I looked for the strain along [100] under uniaxial stress that brings the mean nearest-neighbour distance of SiSnC2 (P-4m2) to 2.000 Å, within 0.001 Å, using PBE in VASP 6.6.1 and trying one setting after another. Runs are possible only at -1.6, -0.8, 0, +0.8 and +1.6 %, so that is the set of settings to choose from.

The first run, at 0 %, gave 1.996 Å. Since the value was too low and stretching a crystal usually moves its atoms apart, the sensible next step was +1.6 %. It gave 2.000 Å. Since this lies within the tolerance, the search was complete after two runs.